# Matching a wanted minimum direct gap within crystals that contain antimony

Among 12 crystals that contain antimony, we look for one whose minimum direct gap equals 2.07 eV, within 0.07 eV, calculating one candidate after another with mBJ in VASP. Before these calculations, we relax all crystal structures with PBE.

For all candidates, the mean atomic mass is available beforehand, as listed below.

```
candidate,mean atomic mass (u)
AlSb (zinc blende),74.37
Al3SbAs2 (P3m1),58.76
AlIn2SbAs2 (Imm2),88.04
K2LiSb (Cmcm),51.72
GaInSb2 (P-4m2),107.02
B4SbAsP2 (R3m),37.73
NaAg2SbS4 (I-42m),61.09
Al2GaIn2Sb5 (Cm),96.21
Al4SbAsP2 (Cm),45.82
Ge2Sb2Se5 (Cm),87.07
Ga3SbAs2 (P3m1),80.13
K2AgSb (Cmcm),76.96
```

Among crystals that contain antimony, a higher mean atomic mass mostly goes with a smaller minimum direct gap, according to earlier results. The search uses this to choose among the candidates.

We start with Al3SbAs2, which gives 1.31 eV. Too low, so we turn to Al4SbAsP2, whose mean atomic mass of 45.82 u is lower. It gives 1.55 eV. To bring the result up toward the target, we choose a lower mean atomic mass: B4SbAsP2 with 37.73 u, giving 2.07 eV. With 2.07 eV, B4SbAsP2 falls within the tolerance, and the search stops after three runs.